Searching crystals that contain oxygen for a target elastic constant C44

We want a crystal with an elastic constant C44 of 71.69 GPa, give or take 3.00 GPa, from a set of 13 crystals that contain oxygen. Each candidate gets its own MACE-MPA-0 calculation in MACE 0.3.16.

We have the formation energy for all candidates from earlier calculations. They are listed here.

| candidate | structure | formation energy (eV/atom) |
|---|---|---|
| Zn2CdCuO4 | P3m1 | -1.153 |
| BaHfGa2O6 | P4/mmm | -2.317 |
| LaAlBi2O6 | R3 | -2.263 |
| AlInCd2O5 | P6_3/mmc | -1.815 |
| BaAu2SnO4 | P-3m1 | -1.115 |
| Ba2ZrTiO6 | Fm-3m | -3.302 |
| PaBa2YO6 | Fm-3m | -3.487 |
| TiO2 | P4_2/mnm | -3.180 |
| Ca2TiSnO6 | P4/mmm | -2.722 |
| Li2Mg2Pb2O5 | P-3m1 | -1.815 |
| Zn2SeO | P-4m2 | -1.027 |
| RbLaPb2O6 | P4/mmm | -1.724 |
| HfCdB2O6 | R-3 | -2.692 |

We can use a trend seen before in crystals that contain oxygen: a higher formation energy mostly comes with a lower elastic constant C44. It points to the next candidate.

The search opens with LaAlBi2O6, whose elastic constant C44 is 11.99 GPa.

The value falls short, so we pick Ba2ZrTiO6, with a lower formation energy of -3.302 eV/atom. Its result is 90.94 GPa.

By a linear estimate, the target needs a formation energy of about -3.049 eV/atom. Among the remaining crystals, TiO2 is closest at -3.180 eV/atom. Its result is 108.95 GPa.

This time the formation energy misled, and the result for TiO2 moved away from the target. The search goes on. Since the result is too high, we turn to BaHfGa2O6, which has a higher formation energy (-2.317 eV/atom). It gives 71.33 GPa.

This is the crystal we were looking for, so the search stops here.